The task is to find which of 11 crystals of space group I-4 that contain sulfur has a Debye temperature of 140.83 K, within 7.00 K. The Debye temperature is calculated one candidate at a time with PET-OMAD-S in UPET.

What we did know from the start is the mean atomic mass of each crystal:

| candidate | mean atomic mass (u) |
|---|---|
| CuAgHgSnS4 | 77.37 |
| TiSnS4 | 49.14 |
| TiZnCuAgS4 | 51.61 |
| ZrSnS4 | 56.36 |
| AlGaCdS4 | 48.19 |
| Al2CdS4 | 42.09 |
| NaGaSnS4 | 48.52 |
| HfSnS4 | 70.91 |
| AlPS4 | 31.03 |
| BeSO4 | 17.51 |
| In2CdS4 | 67.18 |

The choice is guided by earlier results for crystals of space group I-4 that contain sulfur: in those, a higher mean atomic mass mostly came with a lower Debye temperature.

The search begins with AlGaCdS4. Its Debye temperature is 298.69 K. Too high, so the next choice is a crystal whose mean atomic mass is higher. That is HfSnS4, at 70.91 u, and it comes out at 143.63 K. That is close enough to 140.83 K, so the search stops with this crystal.